Using HSE06 in VASP, we calculate the electron affinity of 12 sheets that contain manganese one after the other until one of them comes within 0.06 eV of 3.17 eV. We took the structures as relaxed with PBE and did not relax them again. We start from results that are already available. Earlier calculations give the following values of band gap for the candidates.

```
candidate    band gap (eV)
MnBi2S4                1.8
MnPS3                  2.0
MnBi2Se4               1.4
Mn2CrO6                2.0
MnCl2                  4.8
MnBr2                  4.2
MnSb2Te2Se2            1.0
MnI2                   3.3
La2MnTe2Se2            2.2
MnBi2Te2Se2            1.4
MnF2                   4.9
MnBi2Te4               1.5
```

In sheets that contain manganese, as earlier results show, the electron affinity mostly decreases as the band gap becomes larger. This served as our guide in the search.

Our first candidate, Mn2CrO6, gives an electron affinity of 7.22 eV. Since the value is too high, the next choice is MnF2, with a larger band gap of 4.9 eV. Its result is 2.92 eV. The next candidate is chosen with a straight line through the last two results, which meets the target at a band gap of about 4.7 eV. This is closest to MnCl2 (4.8 eV), which gives 3.08 eV. Too low, so we move to a smaller band gap. The candidate MnBr2 has 4.2 eV and gives 3.09 eV. The last result falls short, so we go to MnI2, where the band gap is smaller (3.3 eV). The calculation gives 3.18 eV. That matches the target of 3.17 eV, and the search stops after five runs.